Using PET-OMat-S in UPET, I searched for the biaxial strain in the (110) plane at which Ga3AlN4 (P-43m) has a mean nearest-neighbour distance of 1.9501 Å, to within 0.0020 Å. The available runs cover 0, +1, +2 and +3 % and nothing in between.

The run at 0 % comes out at 1.9303 Å. At this point the value was too low, and it is known that stretching a crystal usually moves its atoms apart. Following that, I tried +1 %, which gave 1.9379 Å. The linear estimate from the last two points is +2.6 %. I take +3 % as the nearest available setting. It gives 1.9534 Å. The runs at +1 % and +3 % bracket the target. Next is +2 %, between the two: 1.9456 Å. This search has no successful setting. Between the neighbouring settings +2 % and +3 % the result passes the target of 1.9501 Å, but neither run lands within the tolerance. I record +3 %, at 1.9534 Å, as the closest. A straight line between the two results crosses the target at about +2.6 %.